The question was at which biaxial strain in the (001) plane the volume per atom of TaNb3S8 (P2/m) reached 18.589 Å³, within 0.060 Å³. I answered it with calculations using PBE+D3(BJ) in VASP. I was limited to runs at -2, -1, 0, +1 and +2 %, so no intermediate settings were tried.

I started at 0 %, which gave 18.941 Å³. The result so far was too high, and stretching a crystal usually gives it more volume. That pointed to −2 % as the next setting, which gave 18.308 Å³. From a linear estimate based on the last two runs, the target lay at about −1.1 %. I used −1 %, the nearest setting available, and got 18.627 Å³. That was within the tolerance of the target, so the search stopped there.